The task is to find, among 12 crystals that contain gallium, a crystal whose effective hole mass is 0.24 mₑ within 0.02 mₑ. Each candidate is computed in turn with GLLB-SC in GPAW. Structural relaxation was not part of these runs: it had been done before with r2SCAN. For each candidate, the minimum direct gap from earlier calculations is listed here.

```
candidate	structure	minimum direct gap (eV)
Al5GaSb6	Cm	1.5
AlGa3As3P	Cm	1.7
GaAgSe2	I-42d	1.1
MgGa2O4	Imma	5.1
Ga2TeSe2	P1	2.1
ZnAlGaS4	I-4	4.8
ZnGa2S4	I-4	4.0
GaAlP2	R3m	3.0
GaAlN2	Pca2_1	4.8
Ga2InP3	P3m1	1.8
Ga3Os	P4_2/mnm	1.4
YGaP2	P-4m2	1.3
```

Here we rely on earlier results for crystals that contain gallium, in which a larger minimum direct gap mostly goes together with a larger effective hole mass. We begin with ZnAlGaS4 and obtain 0.58 mₑ. To bring the result down, the search picks a crystal with a smaller minimum direct gap: GaAlP2 (3.0 eV). It gives 0.30 mₑ. To bring the value down, Ga2TeSe2 is calculated (minimum direct gap 2.1 eV, smaller): 0.37 mₑ. Contrary to expectation, Ga2TeSe2 takes us further from the target, a sign that minimum direct gap is not all that counts. We continue searching. To bring the value down, YGaP2 is calculated (minimum direct gap 1.3 eV, smaller): 0.75 mₑ. Against the rule of thumb, the result for YGaP2 moved away from the target, so minimum direct gap is not all that counts. The search continues. To bring the value down, GaAgSe2 is calculated (minimum direct gap 1.1 eV, smaller): 0.24 mₑ. Since this crystal meets the target, the search is complete after five runs.